The question is which of 9 crystals of space group Pa-3 reaches a formation energy of −0.07 eV/atom, to within 0.01 eV/atom. Each candidate is calculated in turn using PBE in Quantum ESPRESSO. For each candidate, the volume per atom was already available from earlier calculations:

| candidate | volume per atom (Å³) |
|---|---|
| PdSe2 | 20.5 |
| RhSe2 | 18.8 |
| PdS2 | 17.7 |
| CoSe2 | 16.5 |
| OsS2 | 15.1 |
| CdSe2 | 25.6 |
| AuSb2 | 26.0 |
| MnS2 | 14.0 |
| ZnSe2 | 21.5 |

Earlier results for crystals of space group Pa-3 show that those with a larger volume per atom mostly have a higher formation energy. This was used to guide the choice of the next candidate.

ZnSe2 is calculated first, with a result of −0.32 eV/atom. The value lies below the target. The next candidate, AuSb2, has a larger volume per atom of 26.0 Å³ and gives −0.07 eV/atom. AuSb2 meets the target with −0.07 eV/atom, after two runs.